### A target ionisation energy among films with (10-10) faces that contain sulfur

We ask which of 9 films with (10-10) faces that contain sulfur has an ionisation energy of 5.9 eV, within 0.1 eV. We compute the ionisation energy for one candidate at a time with HSE06@PBE in GPAW. The geometries come from an earlier relaxation with PBEsol.

The table gives the band gap of the candidates, taken from earlier calculations.

```
candidate	crystal structure	film	band gap (eV)
Pb6SeS5(10-10)	P-3m1	3.6 Å	1.49
Si5S2O8(10-10)	–	7 Å, S at the surface	2.63
Zn4Se3S(10-10)	–	14 Å, S at the surface	2.77
Al5InSeC3S2(10-10)	–	10 Å, In at the surface	1.72
LiGaS2(10-10)	P-3m1	15.3 Å	2.27
GaInS3(10-10)	R32	3.7 Å	2.96
Zn2TeS(10-10)	–	7 Å, S at the surface	2.75
PbSnS2(10-10)	R-3m	4.8 Å	1.43
Cd3Se2S(10-10)	–	11 Å, S at the surface	2.06
```

The choice of candidates follows a trend in earlier results for films with (10-10) faces that contain sulfur. There, a larger band gap mostly comes with a higher ionisation energy.

1. Our first candidate, Al5InSeC3S2(10-10), yields 5.0 eV.
2. The result undershoots. A larger band gap should help, so we take LiGaS2(10-10) (2.27 eV). It returns 6.9 eV.
3. By a linear estimate, the target corresponds to a band gap of about 1.98 eV. Cd3Se2S(10-10), at 2.06 eV, is the nearest remaining choice. It yields 6.4 eV.

A total of three runs did not yield the wanted crystal. The search rule, together with these results, points to a band gap between 1.72 eV and 2.06 eV. None of the untried candidates has a band gap within these bounds. The result closest to the target was that of Cd3Se2S(10-10), at 6.4 eV.